# Finding the biaxial strain in the (001) plane that gives ZrHf2TiN4 (P2/m) the right in-plane stress

At what biaxial strain in the (001) plane does ZrHf2TiN4 (P2/m) arrive at an in-plane stress of -9.57 GPa, give or take 1.00 GPa? The search below answers this with PBEsol calculations in GPAW 26.7.0. Because runs can only be performed at -2, -1, +1 and +2 %, the question comes down to choosing among these settings.

To begin with, a run at +2 % gives 9.24 GPa.

So far the result is too high. Physics offers a guide here: more stretching needs more tensile stress. Following that hint, the next run uses +1 % and yields 4.65 GPa.

Fitting a straight line to the last two points puts the target near -2.1 %. At -2 %, the nearest setting available, the result is -9.94 GPa.

This is within the tolerance of the target value, so no further runs are needed.

The following table brings all of the runs together, keeping the order in which they were done.

```
strain (%)	in-plane stress (GPa)
2	9.24
1	4.65
-2	-9.94
```